### Searching crystals that contain gallium for a given Debye temperature

The aim is to find, among 11 crystals that contain gallium, a crystal whose Debye temperature is 771.6 K to within 20.0 K. Candidates were calculated one after another using PET-OMat-S in UPET.

The following table lists the volume per atom of each candidate, taken from earlier calculations.

| candidate | structure | volume per atom (Å³) |
|---|---|---|
| Sc3GaN4 | Cmmm | 11.2 |
| Al3Ga2As4P | R3m | 23.1 |
| Al3GaSb2As2 | Fmm2 | 26.8 |
| Ga4Au | Ccce | 19.3 |
| SrZn3Ga | I4mm | 20.9 |
| Ga4AsP3 | Cm | 21.6 |
| GaIn2P3 | Cmc2_1 | 24.4 |
| CaGa2Te4 | Cccm | 32.3 |
| Ga3Sb2P | Imm2 | 26.7 |
| Al2GaB2N5 | R3m | 9.0 |
| Al2Ga3BN6 | P3m1 | 10.3 |

Within crystals that contain gallium, the volume per atom and the Debye temperature have mostly moved in opposite directions in earlier results, those with a larger volume per atom having a lower Debye temperature. The next candidate is chosen accordingly.

1. Starting with SrZn3Ga, the result is 223.9 K.
2. The value lies below the target. Al2GaB2N5, whose volume per atom is smaller at 9.0 Å³, is therefore calculated next and gives 840.3 K.
3. Linear estimate from the last two points: target at a volume per atom of about 10.3 Å³. Closest remaining candidate: Al2Ga3BN6, at 10.3 Å³. Result: 781.5 K.

The result falls within the tolerance, so this crystal is the one that was looked for, and the search ends after three runs.